# Setting the minimum direct gap of YSc2In3N6 (Cm) by means of biaxial strain in the (001) plane

Runs with PBE in VASP 6.6.1 are used to find the biaxial strain in the (001) plane at which YSc2In3N6 (Cm) reaches a minimum direct gap of 1.293 eV. A deviation of up to 0.010 eV is accepted. Calculations are available only at -2.4, -1.2, 0, +1.2 and +2.4 %.

Run 1 is at 0 % and gives 1.505 eV. This value is too high. One run does not show which way to go. A second run is therefore made at −2.4 %. It gives 1.546 eV. The last step went the wrong way. The next run is at +1.2 %, on the other side. It gives 1.407 eV. The direction is right, the step too short. The next setting is +2.4 %. It yields 1.287 eV. This value is close enough to the target. The search is complete.